An electron affinity of 2.33 eV, within 0.09 eV, is looked for among 15 films with (11-20) faces. Candidates are calculated singly with PBEsol in Quantum ESPRESSO.

For reference, band gap is listed below for all candidates, taken from calculations made earlier.

<table>
<tr><th>candidate</th><th>crystal structure</th><th>film</th><th>band gap (eV)</th></tr>
<tr><td>SiC(11-20)</td><td>wurtzite</td><td>9.2 Å, H-capped</td><td>2.691</td></tr>
<tr><td>MgZnNF(11-20)</td><td>P-6m2</td><td>5.3 Å</td><td>1.381</td></tr>
<tr><td>Zn2HgTe2Se(11-20)</td><td>P3m1</td><td>8.6 Å</td><td>1.249</td></tr>
<tr><td>InAuTe2(11-20)</td><td>R3m</td><td>4.5 Å</td><td>1.339</td></tr>
<tr><td>GaAlP2(11-20)</td><td>P3m1</td><td>9.6 Å</td><td>1.570</td></tr>
<tr><td>SrGeTeO6(11-20)</td><td>P312</td><td>7.6 Å</td><td>1.558</td></tr>
<tr><td>Hf2NiPtSn2(11-20)</td><td>R3m</td><td>4.4 Å</td><td>0.292</td></tr>
<tr><td>AlGaPN(11-20)</td><td>P3m1</td><td>8.6 Å</td><td>1.062</td></tr>
<tr><td>NaScO2(11-20)</td><td>R-3m</td><td>9.4 Å</td><td>3.118</td></tr>
<tr><td>Si6SnC(11-20)</td><td>R3m</td><td>3.7 Å</td><td>0.184</td></tr>
<tr><td>GePb4Te4Se(11-20)</td><td>R3m</td><td>6.6 Å</td><td>0.464</td></tr>
<tr><td>In3SbAs2(11-20)</td><td>P3m1</td><td>6.6 Å</td><td>0.294</td></tr>
<tr><td>TaWN2(11-20)</td><td>P3m1</td><td>6.1 Å</td><td>0.000</td></tr>
<tr><td>MgZnO2(11-20)</td><td>R3m</td><td>4.9 Å</td><td>2.090</td></tr>
<tr><td>GaAlN2(11-20)</td><td>P3m1</td><td>7.9 Å</td><td>2.145</td></tr>
</table>

For films with (11-20) faces, earlier results indicate that the electron affinity is mostly smaller when the band gap is larger. This trend was applied when selecting candidates. GaAlP2(11-20) is calculated first, and its electron affinity comes out as 4.06 eV. Since the value is too high, a larger band gap is looked for. NaScO2(11-20) (3.118 eV) is chosen and gives 1.46 eV. The linear estimate from the last two results is a band gap of about 2.600 eV. The remaining candidate nearest to that is SiC(11-20), at 2.691 eV, and it gave 2.39 eV. This crystal matches the target of 2.33 eV within the tolerance and is taken as the result of the search.